At which share of P replaced by As does the longitudinal speed of sound of InP (zinc blende) come to 3.5 km/s, within 0.1 km/s? This is found out here by a series of calculations with GFN1-xTB, carried out in tblite. It should be kept in mind that runs are possible at 0, 25, 50, 75 and 100 % and at no other settings.

The search is started at 75 %, where 3.8 km/s is obtained. The result is too high, but with only one run it is not known which way the setting should be changed. A second run is therefore made at 25 %, and 4.4 km/s is obtained. A straight line through the last two runs reaches the target at about 100 %. The nearest setting available is 100 %, where 3.5 km/s is obtained. The difference from the target, 3.5 km/s, is now within the tolerance, so the search can be ended.

The runs are collected in the following table in the order in which they were carried out.

<table>
<tr><th>share replaced (%)</th><th>longitudinal speed of sound (km/s)</th></tr>
<tr><td>75</td><td>3.8</td></tr>
<tr><td>25</td><td>4.4</td></tr>
<tr><td>100</td><td>3.5</td></tr>
</table>